### Selection among crystals that contain barium by formation energy

Problem: which of 10 crystals that contain barium has a formation energy of -1.2058 eV/atom within 0.0600 eV/atom? The formation energy is calculated one candidate at a time with r2SCAN in the unnamed code. The following table gives the known mean atomic mass of all candidates.

<table>
<tr><th>candidate</th><th>structure</th><th>mean atomic mass (u)</th></tr>
<tr><td>Ba2LaSbO6</td><td>C2/m</td><td>63</td></tr>
<tr><td>Ba2LaSbO6</td><td>Fm-3m</td><td>63</td></tr>
<tr><td>Ba2TaBiO6</td><td>C2/m</td><td>76</td></tr>
<tr><td>BaS</td><td>NiAs type</td><td>85</td></tr>
<tr><td>BaAg2O2</td><td>I4_1/amd</td><td>77</td></tr>
<tr><td>BaSe3</td><td>P-42_1m</td><td>94</td></tr>
<tr><td>BaSr5O6</td><td>P-62m</td><td>56</td></tr>
<tr><td>BaHfSn2O7</td><td>Imma</td><td>60</td></tr>
<tr><td>BaTaAlPbO6</td><td>F-43m</td><td>65</td></tr>
<tr><td>BaCu4Pb3Te8</td><td>I4mm</td><td>127</td></tr>
</table>

Among crystals that contain barium, a higher mean atomic mass has in earlier results mostly gone with a higher formation energy. The choice of candidates follows this rule.

Calculation begins with BaAg2O2, which gives -1.2798 eV/atom. The result falls short of the target. The next candidate has a higher mean atomic mass: BaSe3 (94 u), giving -1.2414 eV/atom. The tolerance is met, and this crystal is the one looked for. The search took two runs.